### Finding the biaxial strain in the (001) plane that gives Ta2Nb3C2N3 (Amm2) the wanted density

Problem: at which biaxial strain in the (001) plane does the density of Ta2Nb3C2N3 (Amm2) reach 10.29 g/cm³, to within 0.02 g/cm³? We answer this with r2SCAN calculations in VASP 6.6.1. Keep in mind that calculations are available only at -1, 0, +1 and +2 %, so the answer has to be one of these settings.

A first run at −1 % gives 10.72 g/cm³.

So far the result is too high. Recall that stretching a crystal usually lowers its density. Following that, we try +1 % next and obtain 10.42 g/cm³.

From the last two runs, a linear estimate gives roughly +1.9 %. The closest available choice is +2 %, where we find 10.28 g/cm³.

That is close enough to the target of 10.29 g/cm³, and the search ends after three runs.

The following table gathers every run from the steps above, in the order they were made.

```
strain (%)	density (g/cm³)
-1	10.72
1	10.42
2	10.28
```